## Point defects in crystals that contain germanium: search by maximum gap near the Fermi level

This search goes through 12 point defects in crystals that contain germanium until one reaches a maximum gap near the Fermi level of 1.963 eV within 0.080 eV. Calculations use HSE06 in the unnamed code, one candidate at a time. Previous calculations provide the change in volume per atom of every candidate, as listed below.

\begin{tabular}{lrrr}
\hline
candidate & crystal structure & defect & change in volume (\%) \\
\hline
CdAg2GeTe2Se2 & C2 & Mg-doped, cell of 32 atoms & 0.8 \\
BeCdGe2As4 & I-4 & Ga-doped, cell of 40 atoms & -0.1 \\
SiGe4SnN8 & I-4 & In-doped, cell of 28 atoms & 3.1 \\
GeNi2O4 & spinel & Pb-doped, cell of 28 atoms & 4.3 \\
Ge2N2O & Cmc2\_1 & 12.5\% P & 3.5 \\
GeS2 & I-42d & Br-doped, cell of 48 atoms & 2.3 \\
GeSe2 & I-42d & S-doped, cell of 48 atoms & -0.4 \\
GeSn4Te5 & I4 & Pb-doped, cell of 40 atoms & 1.1 \\
CdGeAs2 & I-42d & In-doped, cell of 40 atoms & 1.0 \\
MgGeP2 & I-42d & 12.5\% Pb & 2.2 \\
GeTe & R3m & Nb-doped, cell of 54 atoms & -0.6 \\
ZnGeP2 & I-42d & Se-doped, cell of 32 atoms & 1.4 \\
\hline
\end{tabular}

Earlier results for point defects in crystals that contain germanium show that those with a larger change in volume per atom mostly have a larger maximum gap near the Fermi level. This guides the choice of the next candidate. Starting with Pb-doped GeNi2O4, we obtain a maximum gap near the Fermi level of 2.220 eV. That is too high, so a crystal with a smaller change in volume per atom comes next: Ge2N2O with 12.5% P, with a change in volume per atom of 3.5 %. It gives 3.849 eV. Ge2N2O with 12.5% P goes against the rule of thumb: its result is further from the target, so other factors besides the change in volume per atom matter. Since the value is too high, we choose Mg-doped CdAg2GeTe2Se2, whose change in volume per atom is smaller at 0.8 %. The result is 0.574 eV. A linear estimate from the last two results points to a change in volume per atom near 1.9 %. The closest remaining candidate is MgGeP2 with 12.5% Pb, at 2.2 %, with a result of 1.964 eV. This is the crystal the search was looking for.